Pressure as a handle on the Fermi velocity of Nb2C (CdI2 type)

So, for Nb2C (CdI2 type), we're looking for the pressure where the Fermi velocity comes out at 3.02 ×10⁵ m/s, within 0.01 ×10⁵ m/s. Each run is a PBE calculation in VASP 6.6.1. The runs available to us cover 0, 3, 6 and 12 GPa, and nothing in between.

Our first run is at 0 GPa, and it returns 2.98 ×10⁵ m/s. Because the first run used an extreme setting and undershot, every remaining candidate lies on the same side. Next up is 6 GPa, and it comes out at 3.02 ×10⁵ m/s. Here the result is inside the tolerance, and the search is done after two runs.